There are 12 crystals that contain gallium to choose from. We look for one with a minimum direct gap of 2.20 eV, within 0.10 eV, calculating one candidate at a time with G0W0@PBEsol in VASP 6.6.1. The crystal structures had been relaxed beforehand with a different method, PBE.

The following table gives the known mean atomic mass of each candidate.

```
candidate   structure  mean atomic mass (u)
Al2GaN3          P3m1                 27.62
GaAgO2       P6_3/mmc                 52.40
YScGa4N6           Cm                 41.40
Al2Ga2AsP3       Amm2                 45.16
AlGa2In3N6       P31m                 49.58
GaAl3N4          Pmm2                 25.84
Ga3AlN4          P3m1                 36.52
Ga4As3P          Amm2                 66.83
Al5GaN6          P31m                 24.06
Ga3As2P         I-4m2                 65.00
AlGa2B3N6        P3m1                 23.57
Al3GaP4         P-43m                 34.32
```

Among crystals that contain gallium, a higher mean atomic mass has in earlier results mostly gone together with a smaller minimum direct gap. The search draws on this tendency.

The first candidate is AlGa2In3N6. Its minimum direct gap comes out as 0.96 eV.

This is too low, so a crystal with a lower mean atomic mass comes next. It is Ga3AlN4, with a mean atomic mass of 36.52 u, and it gives 3.35 eV.

By a linear estimate from the last two results, the target corresponds to a mean atomic mass near 42.80 u. The closest remaining candidate is YScGa4N6 (41.40 u), which yields 3.56 eV.

The result for YScGa4N6 moved away from the target, against the rule of thumb. The mean atomic mass is evidently not all that counts. The search continues. The next candidate, Al2Ga2AsP3, has a higher mean atomic mass of 45.16 u, since the last result was too high. It gives 2.15 eV.

This meets the target of 2.20 eV within the tolerance. The crystal sought has been found after four runs.